At which biaxial strain in the (0001) plane does the volume per atom of In2Au3 (P-3m1) reach 22.28 Å³, within 0.03 Å³? We answered this with calculations using MACE-MPA-0 in MACE. Calculations are available only at -1, 0, +1 and +2 %, so the answer is limited to these settings.

The search began at 0 %, where the value is 22.10 Å³. It is known that stretching a crystal usually gives it more volume. As the value so far is too low, the search turned to +1 %, where the result was 22.30 Å³. With this the target of 22.28 Å³ is met within the tolerance, and the search is complete.